At what biaxial strain in the (010) plane does the density of MnZnS2 (Cm) come to 4.001 g/cm³, within 0.008 g/cm³? Calculations with PBEsol in VASP 6.6.1 answer this. The available settings are limited to -2, -1, 0, +1 and +2 %.

At 0 %, the first calculation yields 3.922 g/cm³. Our current value is too low, and stretching a crystal usually lowers its density. The search therefore moves to -2 %, which gives 4.005 g/cm³. That does it: -2 % gives 4.005 g/cm³, close enough to the target of 4.001 g/cm³. In all, we made two runs.